The aim was to find, among 12 crystals that contain barium, a crystal whose effective electron mass equals 0.95 mₑ to within 0.02 mₑ. Each candidate was calculated in turn using PBE in SIESTA 5.4.2. Structural relaxation had been performed separately, using PBEsol, before the properties were calculated. The table below gives the band gap of every candidate as known from previous calculations.

| candidate | structure | band gap (eV) |
|---|---|---|
| BaSn2PbO6 | Pm | 0.81 |
| BaCO3 | Pnma | 4.53 |
| Ba2ZrHfO6 | P4/mmm | 3.26 |
| BaTiO3 | C222_1 | 1.98 |
| BaSrTi2O6 | P4/mmm | 1.80 |
| BaZr2PbO6 | Pm | 3.34 |
| BaZr2PbO6 | Amm2 | 3.39 |
| Ba2ZrPbO6 | P4/mmm | 0.43 |
| Ba2TiSnO6 | Fm-3m | 2.82 |
| Ba2TiPbO6 | Fm-3m | 1.42 |
| BaSn2PbO6 | Amm2 | 0.85 |
| BaTe | rock salt | 2.00 |

The selection relied on a trend seen in earlier results for crystals that contain barium, in which a larger band gap usually accompanies a larger effective electron mass. We began with BaSn2PbO6 (Pm), for which the effective electron mass was calculated to be 0.21 mₑ. With the result below the target, the search moved to BaCO3, whose band gap is larger at 4.53 eV, and obtained 0.95 mₑ. This crystal thus satisfies the target of 0.95 mₑ and concludes the search.